**Biaxial strain in the (001) plane as a route to a target density in SiO2 (rutile)**

The question here is the biaxial strain in the (001) plane at which SiO2 (rutile) attains a density of 4.273 g/cm³, within 0.010 g/cm³, and it is answered by calculations with PET-MAD-S 1.6 in UPET. Runs could be performed at -2, -1, 0, +1 and +2 % and at no other settings.

The search begins at -2 %, which gives 4.396 g/cm³.

The value so far was too high. Since stretching a crystal usually lowers its density, the next run moved to 0 %, which gave 4.268 g/cm³. With 4.268 g/cm³ at 0 %, the search ends after two runs.